**Which of the crystals that contain platinum comes closest to the target maximum instantaneous d-shell moment**

We set out to find which of 12 crystals that contain platinum has a maximum instantaneous d-shell moment of 2.76 μB, within 0.08 μB, calculating the maximum instantaneous d-shell moment with PBEsol+DMFT in w2dynamics for one candidate at a time. Structural relaxation had already been carried out with r2SCAN before these values were calculated. The DMFT results are for the paramagnetic state at 600 K.

As a starting point, the maximum lasting d-shell moment of each candidate, obtained in earlier calculations, is given in the table below.

```
candidate     structure  max. lasting moment of a d shell (μB)
PdPtTe4           P-3m1                                    0.0
TiPtSiGe         Pmn2_1                                    0.1
Ni3PtSi8          Pm-3m                                    0.0
PdPt               R-3m                                    0.1
PtRu3        Cu3Au type                                    0.1
Pt2WMo5           P-4m2                                    0.1
Pt3Rh            P4/mmm                                    0.3
CoPtSiGe         Pmn2_1                                    0.1
V2Zn5Pt            C222                                    2.3
GaFe2Pt           F-43m                                    2.6
PdPtSi     half-Heusler                                    0.0
NiPtGe           P4/nmm                                    0.0
```

Since earlier work on crystals that contain platinum found that a larger maximum lasting d-shell moment usually accompanies a larger maximum instantaneous d-shell moment, the candidates were chosen with this in mind.

For PdPt, the first candidate, the maximum instantaneous d-shell moment turned out to be 0.74 μB. That was lower than wanted, so the search continued with GaFe2Pt, which has a larger maximum lasting d-shell moment at 2.6 μB. Its result was 2.81 μB. This brought the search to an end after two runs: GaFe2Pt gives 2.81 μB, as close to 2.76 μB as required.